The task is to find, among 14 crystals of space group P4/mmm, a crystal with a volume per atom of 15.463 Å³ within 0.500 Å³. We calculate one candidate after another with HSE06, using the unnamed plane-wave code. The table below lists the known mean atomic mass of each candidate.

```
candidate  mean atomic mass (u)
Al2PtRu                      88
Pb2TeSe                     155
InAg2Au                     132
Ti2CuW                       86
AgPd2Sn                     110
Ti5Ru3                       68
CdSnSe2                      97
Y3Zn2Cu                      77
HfInN2                       80
TaMo7                       107
Y3Zn2Au                      99
NiAuSn4                     122
Ca2Cr2O5                     29
HfNbMo2N4                    65
```

For crystals of space group P4/mmm, earlier results link a higher mean atomic mass to a larger volume per atom in most cases, and this guides the choice. The first candidate is NiAuSn4, and its volume per atom is 22.623 Å³. Because the result is too high, we move to a lower mean atomic mass and choose Ti2CuW (86 u). Its result is 15.320 Å³. This ends the search: Ti2CuW gives 15.320 Å³, close enough to the target, after two runs.